We want the strain along [100] under uniaxial stress that brings the transverse strain of W3MoO12 (I4mm) to 0.29 %, give or take 0.05 %. Calculations with PBEsol, run in GPAW 26.7.0, are used to find it. Runs can only be done at -2.4, -1.2, +1.2 and +2.4 %. Nothing in between is available.

A first calculation at −2.4 % comes out at 0.60 %. −1.2 % was chosen next because a crystal that is stretched in one direction usually shrinks across it and the last value was too high. It comes out at 0.27 %. This meets the target of 0.29 % to within the tolerance, and the search ends. If one interpolates between the runs, the setting for exactly 0.29 % comes out near −1.27 %.